The task is to find the biaxial strain in the (001) plane at which AlGa2As2P (Cm) has a minimum direct gap of 1.414 eV, within 0.020 eV, using SCAN calculations in GPAW. Structural relaxation was done beforehand, with PBEsol. Not every setting is open to calculation. Runs can be carried out at -2, -1, 0, +1 and +2 % only.

Starting at −2 %, the calculation gives 1.843 eV.

With the first run at a limit of the range and its value too high, the remaining candidates all lie on one side. Trying −1 % next gives 1.798 eV.

Heading the right way but not yet there, the next calculation goes on to 0 %. It returns 1.738 eV.

The last step went the right way but not far enough, so the next run goes further, to +2 %. It gives 1.425 eV.

That meets the target within the tolerance, so no further runs are needed.